## A target band gap among crystals that contain indium

Using VASP with LAK, band gap is calculated candidate by candidate to find which of 12 crystals that contain indium reaches 0.43 eV within 0.08 eV. Before the present calculations, each structure was relaxed with PBEsol.

Each candidate's mean atomic mass, available beforehand, is tabulated below.

```
candidate    structure  mean atomic mass (u)
AlIn4BAs6         P3m1                  78.9
InAuPd2          P-3m1                 131.2
AlIn4Sb3As2        R3m                 100.1
Al3In2As2P3        R3m                  55.3
InAu4Sb             R3                 170.7
ScTaInC         P6_3mc                  88.2
GaInO3              R3                  46.5
Y2ScInN4          C2/m                  49.2
YIn5N6            P2/m                  62.3
In5Au2Sb7          R3m                 130.0
Sc3Ga2InN6          Cm                  39.4
GaIn7N8           P3m1                  61.6
```

Guided by earlier results for crystals that contain indium, in which a higher mean atomic mass mostly accompanies a smaller band gap, the search picks candidates accordingly.

For Al3In2As2P3, the first candidate, the calculated band gap is 2.08 eV. Next is In5Au2Sb7, whose mean atomic mass of 130.0 u is higher. Its result is 0.00 eV. A straight line through the last two results puts the target at a mean atomic mass of about 114.6 u. Closest among those left is AlIn4Sb3As2 (100.1 u), which gives 0.16 eV. Since the value is too low, AlIn4BAs6 is tried next, having a lower mean atomic mass of 78.9 u. It yields 0.00 eV. Against expectation, AlIn4BAs6 moves the result away from the target, so more than mean atomic mass is at work. The search proceeds. A lower mean atomic mass is needed, and GaIn7N8 (61.6 u) is calculated next, returning 0.48 eV. This crystal is the one sought, and the search ends after five runs.